Here the question is which of 10 crystals with the zinc-blende structure has a cohesive energy of 6.80 eV/atom, within 0.10 eV/atom. To answer it, I calculate the cohesive energy with r2SCAN in VASP 6.6.1, one crystal at a time. The crystal structures used here had already been relaxed with AFQMC.

The following list shows the mean atomic mass of all candidates, which is available before the search begins.

```
candidate,mean atomic mass (u)
BeO,12.51
GaSb,95.74
BP,20.89
BN,12.41
MgS,28.18
AlN,20.49
SiC,20.05
GeC,42.32
BAs,42.87
BeTe,68.31
```

Earlier results on crystals with the zinc-blende structure link a higher mean atomic mass to a lower cohesive energy in most cases, and I rely on that when picking candidates.

1. For SiC, the first crystal I calculate, the result is 6.43 eV/atom.
2. The value falls short of the target, so I move to BN, whose mean atomic mass of 12.41 u is lower. The calculation gives 6.77 eV/atom.

This crystal meets the requirement, so no further candidates need to be checked.